Which of 10 crystals of three elements has an effective electron mass of 0.17 mₑ, to within 0.02 mₑ? To answer this, the effective electron mass is calculated for one candidate at a time, with PBE in ABINIT. All structures had first been relaxed with PBEsol, and the calculations were then done on them.

The table below lists the minimum direct gap of each candidate, taken from earlier calculations.

```
candidate         structure  minimum direct gap (eV)
GaPO4                   I-4                     5.13
CsInCl4            P4_2/nmc                     3.83
Al5Ga3N8                 Cm                     3.29
KAlO2                 Fd-3m                     3.04
ZrSiC2                  R3m                     1.02
BaSnO3     cubic perovskite                     1.26
CaZrO3                 P4mm                     3.85
Li5AgCl6              P-3m1                     3.55
BPO4                    I-4                     7.65
CuAgCl2               P-4m2                     0.40
```

The choice is guided by earlier results for crystals of three elements, in which those with a larger minimum direct gap mostly have a larger effective electron mass as well.

The search begins with BPO4, for which the calculation gives 0.59 mₑ.

That is too high, so the next candidate is a crystal with a smaller minimum direct gap: Al5Ga3N8, whose minimum direct gap is 3.29 eV. It gives 0.27 mₑ.

From the last two results, a straight line suggests a minimum direct gap of about 1.93 eV. The remaining candidate closest to this is BaSnO3 (1.26 eV), giving 0.16 mₑ.

Since this agrees with 0.17 mₑ, the crystal sought has been found, after three runs.